# Locating the biaxial strain in the plane normal to [111] that yields a desired shortest interatomic distance for Ba (bcc)

We determine the biaxial strain in the plane normal to [111] at which Ba (bcc) attains a shortest interatomic distance of 4.28 Å to within 0.01 Å, using PBE in the unnamed code. Runs can be carried out only at -1.67, -0.83, -0.42 and 0 %, with no intermediate settings.

At 0 %, the initial calculation yields 4.35 Å. The value obtained so far is too high. It is known that stretching a crystal usually moves its atoms apart, so the search moves to -0.42 % and obtains 4.33 Å. From a straight line through the last two runs, the target lies near -1.47 %. Running at the nearest setting, -1.67 %, yields 4.29 Å. The search is complete after three runs, since this value matches the target within the tolerance.